## Solution: tuning the mean nearest-neighbour distance of TaNbN2 (P31m) through the share of Nb replaced by V

I want the share of Nb replaced by V at which TaNbN2 (P31m) has a mean nearest-neighbour distance of 2.05 Å, to within 0.01 Å. To find it, I run PBE calculations in VASP 6.6.1. Only the following settings can be computed: 0, 33.3, 66.7 and 100 %.

A first run at 100 % yields 2.02 Å. Starting from the extreme setting gave a value that is too low, so I move inward to 66.7 %. The result is 2.03 Å.

A straight line through the last two runs reaches the target at about 0 %. The nearest available setting is 0 %, which gives 2.09 Å. I draw a straight line through the last two results. It meets the target near 44 %, so I run at 33.3 %, the closest setting, and get 2.05 Å. I am now within the tolerance of the target and stop after four runs.